We look among 13 crystals that contain indium for a band gap of 2.887 eV, within 0.100 eV. The band gap is computed for a single candidate at a time, using WC in FLEUR. These calculations start from structures that were already relaxed with PBEsol. Here are the candidates with their mean atomic mass, which is already known.

```
candidate     structure  mean atomic mass (u)
CuInS2             P3m1                 60.62
In4Ag              C2/m                113.43
Al5InN6            C2/m                 27.81
InCuO2             R-3m                 52.59
AlIn3        Cu3Au type                 92.86
AlInSbAs           P3m1                 84.62
ZnIn4CdO8         F-43m                 54.65
GaIn               R-3m                 92.27
NaInICl          P4/mmm                 75.04
YAl2InN4           C2/m                 39.21
In2Pt      antifluorite                141.57
YScIn2N4           R-3m                 52.44
Al4InN5            R-3m                 29.28
```

Among crystals that contain indium, a higher mean atomic mass mostly goes with a smaller band gap, according to earlier results. The search uses this to pick the next candidate.

The first candidate is AlInSbAs. Its band gap comes out at 0.000 eV. Too low. Al5InN6 has a lower mean atomic mass, namely 27.81 u, so it comes next. It gives 3.319 eV. A linear estimate points to a mean atomic mass near 35.20 u. The nearest remaining candidate is YAl2InN4, with 39.21 u. Its result is 1.909 eV. A linear estimate puts the ideal mean atomic mass at about 31.30 u. Among those left, Al4InN5 is nearest with 29.28 u. It gives 2.860 eV. That matches the target of 2.887 eV. The search ends here, after four runs.